# Target band gap: a search among crystals that contain indium

Target: a band gap of 0.822 eV, within 0.060 eV, among 10 crystals that contain indium. Candidates are calculated sequentially with rSCAN in GPAW. Before these calculations, all structures had been relaxed with PBEsol. Each candidate's mean atomic mass has already been determined and is shown in the following table.

| candidate | mean atomic mass (u) |
|---|---|
| Ga2InBiO6 (P-3m1) | 55.92 |
| AlGaIn2S6 (P-6m2) | 51.87 |
| GaIn2AsP2 (I-4m2) | 72.71 |
| Y2AlInN4 (P3m1) | 46.96 |
| ZrZn2In (P4/mmm) | 84.20 |
| ScGa2In3Cu6O12 (P-31m) | 45.92 |
| Ga3InN4 (P3m1) | 47.50 |
| AlGaIn2Se6 (P-6m2) | 80.02 |
| AlGaIn2O6 (Cm) | 42.23 |
| In4SbAs3 (P-43m) | 100.73 |

Earlier results for crystals that contain indium show that those with a higher mean atomic mass mostly have a smaller band gap, and this guides the choice of the next candidate.

1. The first candidate is Ga3InN4, with a calculated band gap of 1.108 eV.
2. Too high. The next choice is Ga2InBiO6, whose mean atomic mass of 55.92 u is higher, and it yields 1.235 eV.
3. This goes against expectation: Ga2InBiO6 brings the value further from the target, so factors other than the mean atomic mass play a part. The search proceeds. Since the value is too high, GaIn2AsP2 is tried next because of its higher mean atomic mass of 72.71 u. Its result is 0.880 eV.

The value is close enough to 0.822 eV, so this is the crystal required.